Selection of a crystal by electron affinity among sheets that contain tellurium

To identify a crystal with an electron affinity of 4.022 eV (tolerance 0.020 eV) among 11 sheets that contain tellurium, candidates were calculated sequentially with r2SCAN in VASP 6.6.1. The crystal structures had been relaxed with r2SCAN+rVV10 before these calculations. Values of band gap for each candidate, from earlier calculations, are listed below.

| candidate | form | band gap (eV) |
|---|---|---|
| Sb4Te3Se3 | single layer | 0.42 |
| GeSnBi4Te8 | 2 layers | 0.83 |
| PbSb2Te4 | single layer | 1.02 |
| SnTe | 3 layers | 0.65 |
| GeBi2Te4 | single layer | 1.19 |
| SnSb2Te4 | single layer | 0.78 |
| WMoTe4 | 3 layers | 1.14 |
| GeSnSb4Te8 | single layer | 0.62 |
| SnBiSbTe4 | 2 layers | 0.63 |
| MoTe4Br | single layer | 1.26 |
| WTe2 | single layer | 1.16 |

Earlier results for sheets that contain tellurium show that those with a larger band gap mostly have a smaller electron affinity. This guides the choice of candidates.

First run: PbSb2Te4, with an electron affinity of 4.194 eV. Too high. Moving to a larger band gap, the next run is GeBi2Te4 (band gap 1.19 eV), with a result of 4.135 eV. The result exceeds the target. The next candidate has a larger band gap: MoTe4Br (1.26 eV), which gives 4.020 eV. This is the required crystal. The search is complete after three runs.